Which of the 10 crystals that contain lead has a band gap within 0.100 eV of 0.461 eV? I calculated the candidates in turn with WC, using SIESTA.

The table below gives the formation energy of the candidates, taken from earlier calculations.

| candidate | structure | formation energy (eV/atom) |
|---|---|---|
| TiSnPb2O6 | R3m | −1.9497 |
| Si5Ge6Pb | Cm | 0.0996 |
| WPbO4 | I4_1/a | −1.9661 |
| SnPb5Te6 | C2/m | −0.3709 |
| TlPbI3 | Cmcm | −0.8632 |
| SrPb3 | Cu3Au type | −0.4372 |
| SiPb2C | R3m | 1.1277 |
| TaRuGePbO6 | F-43m | −1.6299 |
| Zr2TiPb3O9 | Pm | −2.5703 |
| La8SnPb5 | I-4 | −0.6525 |

The choice of the next candidate is guided by earlier results for crystals that contain lead, in which a higher formation energy mostly coincided with a smaller band gap. The calculation for WPbO4, the first candidate, gives 3.083 eV. The value is too high. Moving to a higher formation energy, the next candidate was Si5Ge6Pb, with 0.0996 eV/atom, and it gave 0.000 eV. A linear estimate from the last two results points to a formation energy near −0.2093 eV/atom. The closest remaining candidate is SnPb5Te6, at −0.3709 eV/atom, which gives 0.467 eV. The result agrees with 0.461 eV, which identifies this crystal as the one sought.